# Finding the biaxial strain in the (001) plane that gives NiPtSi2 (P2_1) a set mean nearest-neighbour distance

We want the biaxial strain in the (001) plane at which the mean nearest-neighbour distance of NiPtSi2 (P2_1) reaches 2.3404 Å, within 0.0010 Å. PBEsol calculations in VASP answer this. The runs exist for 0, +1, +2 and +3 %, and for no other settings.

Run one uses 0 % and yields 2.3335 Å. Physics points the way here: stretching a crystal usually moves its atoms apart. With the value too low, we pick +1 %. The result is 2.3408 Å. This meets the target of 2.3404 Å. The search ends. The runs bracket the target. Interpolation places exactly 2.3404 Å near +0.95 %.